### Zr3HfSe8 (P-3m1): maximum zone-centre phonon frequency without LO shift against biaxial strain in the (0001) plane

We search for the biaxial strain in the (0001) plane that brings the maximum zone-centre phonon frequency without LO shift of Zr3HfSe8 (P-3m1) to 258.34 cm⁻¹. The tolerance is 0.60 cm⁻¹. All runs use PBE+D3(BJ) in the unnamed code. Runs are possible only at -0.8, 0, +0.8 and +1.6 %.

First run: at 0 %, the value is 255.09 cm⁻¹. The value is too low. With one point the direction is unclear. At +1.6 %, the second run gives 247.58 cm⁻¹.

The last two runs, joined by a straight line, hit the target near -0.69 %. The closest available setting is -0.8 %, which gives 258.72 cm⁻¹. This is close enough to the target of 258.34 cm⁻¹. The search is complete.